In this example we want to find the strain along [0001] under uniaxial stress at which the minimum direct gap of LiNbS2 (P6_3/mmc) comes to 2.18 eV, within 0.01 eV. We answer this with calculations using HSE06 in VASP 6.6.1. The structures used here were not relaxed with the same method but had been relaxed beforehand with PBEsol. Only -1.5, -1, -0.5 and 0 % are available as settings for the runs, and any answer must be chosen from among them.

A first run at 0 % gives us 2.24 eV. Since the first run sat at the edge of the available settings and its value was too high, all remaining candidates lie on one side. Of these, -0.5 % comes next, and it gives 2.21 eV. A straight line through the last two runs reaches the target at about -1.00 %. The nearest setting available is -1 %, and it gives 2.18 eV. That result is close enough to the target, 2.18 eV, and the search ends after three runs.